## Screening crystals of space group Pnma that contain silicon for a target Young's modulus

The candidates are 13 crystals of space group Pnma that contain silicon. The goal is a Young's modulus of 60.6 GPa, within 9.0 GPa. Each candidate is calculated separately with PBEsol in Quantum ESPRESSO 7.5.

Each candidate has a volume per atom from earlier calculations. These values are collected in the following table.

| candidate | volume per atom (Å³) |
|---|---|
| Ba2Si | 36.4 |
| TiPdSi | 14.5 |
| ZrSi | 17.3 |
| LaSi | 24.8 |
| ZrPdSi | 16.1 |
| TiPtSi | 14.5 |
| Ca2Si | 26.6 |
| PdSi | 14.6 |
| Sr2Si | 32.0 |
| ZrPtSi | 16.0 |
| HfPdSi | 15.9 |
| HfPtSi | 15.8 |
| TiSi | 14.5 |

For crystals of space group Pnma that contain silicon, earlier results show a trend. Where the volume per atom is larger, the Young's modulus is mostly lower. The choice of candidates follows this trend. TiPtSi is calculated first. It gives 270.1 GPa. This result is too high. The next candidate therefore has a larger volume per atom. It is Sr2Si, with a volume per atom of 32.0 Å³. Its result is 46.1 GPa. This result is too low. The next candidate therefore has a smaller volume per atom. It is LaSi, with a volume per atom of 24.8 Å³. Its result is 106.9 GPa. The value exceeds the target. A crystal with a larger volume per atom is chosen next: Ca2Si, at 26.6 Å³. It gives 57.3 GPa. The sought crystal has been found. No further candidates are checked.